### The mean nearest-neighbour distance of crystals of space group P4/mmm and the search for a prescribed value

The aim is to identify, among 13 crystals of space group P4/mmm, one with a mean nearest-neighbour distance of 3.305 Å within 0.050 Å. The candidates are calculated one after the other with PBE in GPAW.

Values of the mean atomic mass, known beforehand for every candidate, are collected in the following table.

| candidate | mean atomic mass (u) |
|---|---|
| CdCuO2 | 52.0 |
| CuBiS2 | 84.2 |
| Ta2RuW | 161.7 |
| SrPdO2 | 56.5 |
| Fe3Co2Pd | 65.3 |
| NiCu | 61.1 |
| K2SnPbCl6 | 61.7 |
| AlTlBi2 | 162.3 |
| CaFeCO2 | 28.0 |
| CuRu | 82.3 |
| CuW | 123.7 |
| TiAgPt2 | 136.5 |
| InSn | 116.8 |

Earlier results for crystals of space group P4/mmm show that those with a higher mean atomic mass mostly have a larger mean nearest-neighbour distance. This is used to guide the choice of candidates.

1. The search begins with K2SnPbCl6, and its mean nearest-neighbour distance is found to be 3.022 Å.
2. To raise the result, a crystal with a higher mean atomic mass is required, and CuBiS2, with 84.2 u, is selected. It gives 2.706 Å.
3. For CuBiS2, the result departs from the target instead of approaching it. The mean atomic mass therefore cannot be the sole guide, and the search goes on. A crystal with a higher mean atomic mass is needed because the last value is too low. The choice falls on Ta2RuW (mean atomic mass 161.7 u), which gives 2.777 Å.
4. The value is too low. The next candidate is therefore AlTlBi2, whose mean atomic mass is higher, at 162.3 u, and for which 3.258 Å is obtained.

The target of 3.305 Å is met within the tolerance, and the search among the crystals ends here.